We want the biaxial strain in the (010) plane at which NbGaO4 (C2/m) has a density of 4.76 g/cm³. A deviation of up to 0.01 g/cm³ is acceptable. The calculations use PET-OMat-S in UPET 0.3.1. Runs are available only at -0.75, 0, +0.75 and +1.5 %.

At 0 %, the first run yields 4.81 g/cm³. At this point the value is too high. A known fact helps here: stretching a crystal usually lowers its density. It points the search toward +1.5 %. The value for +1.5 % is 4.73 g/cm³.

Fitting a straight line to the last two runs gives about +0.94 %. So the next run is at +0.75 %. It gives 4.77 g/cm³. This falls within the tolerance. No further runs are needed.